A target mean nearest-neighbour distance among crystals of three elements

We search 11 crystals of three elements for a mean nearest-neighbour distance of 2.21 Å, with a tolerance of 0.03 Å. Candidates are calculated one by one using PET-OMat-S in UPET.

Below, the candidates are listed with their known mean atomic mass.

```json
[
  {"candidate": "ZnCo3C (Pm-3m)", "mean atomic mass (u)": 50.8},
  {"candidate": "LaCrGe3 (P6_3/mmc)", "mean atomic mass (u)": 81.8},
  {"candidate": "NiAgRu2 (I4/mmm)", "mean atomic mass (u)": 92.2},
  {"candidate": "Al3B2P5 (R3m)", "mean atomic mass (u)": 25.7},
  {"candidate": "NbIrGe (Pnma)", "mean atomic mass (u)": 119.3},
  {"candidate": "AlAgTe2 (Pm)", "mean atomic mass (u)": 97.5},
  {"candidate": "Sc3GaN4 (P2_1/m)", "mean atomic mass (u)": 32.6},
  {"candidate": "B3PN2 (I-4m2)", "mean atomic mass (u)": 15.2},
  {"candidate": "Hf5Ta3Si8 (Pmm2)", "mean atomic mass (u)": 103.7},
  {"candidate": "TaMoC2 (R-3m)", "mean atomic mass (u)": 75.2},
  {"candidate": "W2Mo4Si3 (C2)", "mean atomic mass (u)": 92.9}
]
```

The search is guided by earlier results for crystals of three elements: where the mean atomic mass is higher, the mean nearest-neighbour distance is mostly larger too. Starting with LaCrGe3, we get 2.63 Å. The value is too high. Sc3GaN4, with a lower mean atomic mass of 32.6 u, comes next and gives 2.20 Å. This crystal meets the target of 2.21 Å, and the search stops here.